At which biaxial strain in the (100) plane does Hf2TiVO8 (Cm) have a mean nearest-neighbour distance of 1.8949 Å? A deviation of up to 0.0010 Å is accepted. The search uses PBEsol calculations run in the unnamed plane-wave code. Only the settings -2, -1, 0, +1 and +2 % are available for runs.

The search starts at 0 %. The result is 1.8895 Å. The last result was too low. It follows from physics that stretching a crystal usually moves its atoms apart. The search accordingly proceeds to +2 %. The run gives 1.8998 Å. The last two results define a straight line. It meets the target near +1.0 %. The next run is at +1 %, the nearest available setting, and gives 1.8948 Å. This matches the target of 1.8949 Å closely enough. The search ends.